Which of 16 crystals of three elements has an effective electron mass of 0.22 mₑ, within 0.03 mₑ? The effective electron mass is calculated with PBE+rVV10L in VASP 6.6.1, one candidate at a time. Before these calculations, the structures had been relaxed with a different method, PBE. Values of band gap, known from earlier calculations, are as follows for each candidate.

```
candidate         structure  band gap (eV)
Ga5InP6                  Cm          1.078
Na2PbO2                C2/c          1.798
YAlO3      cubic perovskite          2.817
Ge2SnN4              P2_1/m          0.863
ScNbO4                 Cmmm          2.045
Mg6SeS5                P3m1          2.620
Zn6SeS5                P3m1          1.426
CaTi2O5                Pmmn          2.986
ZnSiO3                 C2/m          2.695
Sc3In2N5               R-3m          1.183
Cd2SeS                P-4m2          0.653
ZnCdTe2                 R3m          0.577
La2MgO4              I4/mmm          2.440
Si3SnC4               P-43m          1.715
Cd6SeS5                P3m1          0.641
ZnSnO3                 C2/m          1.535
```

Among crystals of three elements, earlier results show a common trend: the larger the band gap, the larger the effective electron mass, in most cases. This trend directs the search. For ZnCdTe2, chosen first, the result is 0.06 mₑ. The result is below the target. The next candidate should have a larger band gap, and Ga5InP6 (band gap 1.078 eV) gives 0.09 mₑ. Since the value falls short of the target, we turn to a crystal with a larger band gap, Zn6SeS5 (1.426 eV). Its result is 0.15 mₑ. Joining the last two results by a straight line gives a band gap of about 1.832 eV for the target. Among those left, Na2PbO2 is closest, at 1.798 eV, and it gives 0.78 mₑ. From a linear estimate, the target corresponds to a band gap of roughly 1.467 eV. We therefore calculate ZnSnO3, whose band gap of 1.535 eV is nearest to this, and obtain 0.24 mₑ. Its result lies within the tolerance, so this is the crystal that was looked for.